This section looks for the share of Mg replaced by Zn that brings the transverse speed of sound of NaMgAs (P4/nmm) to 2.36 km/s within 0.03 km/s. Each run is a PBEsol calculation in VASP. The settings we are able to run are 0, 25, 50, 75 and 100 %, and no others.

Starting at 100 %, we obtain 2.26 km/s. The first run used the setting at one end of the range, and its result was too low. That leaves only the settings on one side, so the next run uses 50 %, which gives 2.50 km/s. Drawing a straight line through the last two results, the target lies near 79 %. The nearest available setting, 75 %, gives 2.41 km/s. Between 75 % and 100 % there is no further setting to try, and neither of them lands within the tolerance of the target. Of the two, 75 % comes closest with 2.41 km/s. If we draw a straight line between the results, 2.36 km/s is reached at about 83 %.

Below is the full list of runs, kept in the order in which they were made.

```
share replaced (%)  transverse speed of sound (km/s)
100                                             2.26
50                                              2.50
75                                              2.41
```